**Searching crystals that contain oxygen for a wanted maximum atomic spin moment**

Here we ask which of 8 crystals that contain oxygen comes within 0.1 μB of a maximum atomic spin moment of 3.1 μB. Calculations with r2SCAN in the unnamed code are run for one candidate after another. For the geometry, we relied on structures that had already been relaxed with PBEsol. Here are the values of density of states at the Fermi level for the candidates, known from earlier calculations.

| candidate | DOS at the Fermi level (states/eV per atom) |
|---|---|
| SmYO2F2 (R3m) | 1.65 |
| MgCrO2 (R-3m) | 0.87 |
| Y2TiCoO6 (Fm-3m) | 0.23 |
| VPb2AsO6 (P4/mmm) | 0.19 |
| Mn4Co4CO (P4/mmm) | 0.49 |
| Pr2TiZnO6 (Fm-3m) | 2.15 |
| Pr2TiNiO6 (Fm-3m) | 2.04 |
| Ba2VBiO6 (Pm) | 0.20 |

Earlier results show that, for crystals that contain oxygen, the maximum atomic spin moment is mostly larger where the density of states at the Fermi level is higher. This is the rule we use to pick candidates. The search opens with SmYO2F2, whose calculated maximum atomic spin moment is 4.9 μB. That is too high, so next we take a crystal with a lower density of states at the Fermi level: Mn4Co4CO, whose density of states at the Fermi level is 0.49 states/eV per atom. It gives 2.9 μB. The value lies below the target, so we turn to MgCrO2, whose density of states at the Fermi level of 0.87 states/eV per atom is higher. It comes out at 3.1 μB. This is the crystal that meets the target, found after three runs.